### Finding the biaxial strain in the (100) plane that gives In12CuAg2Au (Pmm2) a set strain normal to the plane

Goal: a strain normal to the plane of -1.1 % ± 0.2 % for In12CuAg2Au (Pmm2), by varying the biaxial strain in the (100) plane. Calculations: PET-OMat-S, UPET. The available settings are -1.6, -0.8, +0.8 and +1.6 %, and no others.

Start at +1.6 %, which gives -2.0 %. A crystal that is stretched in a plane usually gets thinner across it. With the value too low, the search moves to -0.8 %, which gives 1.0 %. A straight line through the last two runs reaches the target near +0.88 %. The nearest available setting, +0.8 %, gives -1.0 %. This is within the tolerance of the target, so the search ends.